# Adjusting the strain along [001] under uniaxial stress to obtain a target transverse strain for W3Mo2 (Fmmm)

Calculations with r2SCAN in VASP 6.6.1 were used to establish the strain along [001] under uniaxial stress at which W3Mo2 (Fmmm) attained a transverse strain of -0.213 %, with a tolerance of 0.050 %. The grid of settings comprised -1.5, -0.75, +0.75 and +1.5 % only.

Starting at -0.75 %, we obtained 0.229 %. Because a crystal that is stretched in one direction usually shrinks across it, and the result up to that point was too high, +0.75 % was chosen next. It gave -0.224 %. This was within the tolerance, and the search ended.